Finding a target electronic permittivity among crystals of three elements

To find a crystal with an electronic permittivity of 2.738, within 0.080, candidates from a set of 9 crystals of three elements are calculated one by one. The calculations use PBE in VASP.

Listed below is the minimum direct gap for each candidate, known from calculations carried out earlier.

| candidate | structure | minimum direct gap (eV) |
|---|---|---|
| Mg4HfN4 | P-43m | 2.645 |
| Ag2PtF6 | P-3m1 | 2.086 |
| LaScO3 | P2_1/m | 3.972 |
| Mg3ZnO4 | Cmmm | 3.202 |
| ZrSiO4 | P-42_1m | 2.734 |
| LiAsF6 | R-3 | 5.016 |
| MgCO3 | R-3c | 5.606 |
| Ba2HfO4 | I4/mmm | 3.638 |
| NaLi3H4 | Pmmm | 3.494 |

Within crystals of three elements, previous results show an opposite trend between the two properties: as the minimum direct gap increases, the electronic permittivity mostly decreases. The next candidate is chosen with this in mind.

The search starts with Ag2PtF6, whose electronic permittivity turns out to be 3.658.

To bring the result down, the search picks a crystal with a larger minimum direct gap: ZrSiO4 (2.734 eV). It gives 4.617.

The result for ZrSiO4 moved away from the target, against the rule of thumb. So the minimum direct gap is not all that counts, and the search continues. To bring the result down, the search picks a crystal with a larger minimum direct gap: LaScO3 (3.972 eV). It gives 4.136.

The last result is too high, so a crystal with a larger minimum direct gap is next: MgCO3, whose minimum direct gap is 5.606 eV. It gives 2.740.

This is the crystal that was looked for, found after four runs.